Here the strain along [001] under uniaxial stress is varied until the band gap of Ba2AgSbO6 (I4/m) lies within 0.01 eV of 0.76 eV. Every run uses HLE17 and the program VASP. Before these calculations were made, each structure was relaxed using HSE06. The calculations can be carried out only at the following settings: -2.4, -1.2, 0, +1.2 and +2.4 %.

The first run, at -2.4 %, gives 0.69 eV.

With the first run made at a limit of the range and its value too low, settings on only one side are left for consideration. -1.2 % is selected next. The result is 0.76 eV. That result is close enough to the target of 0.76 eV, and the search ends after two runs.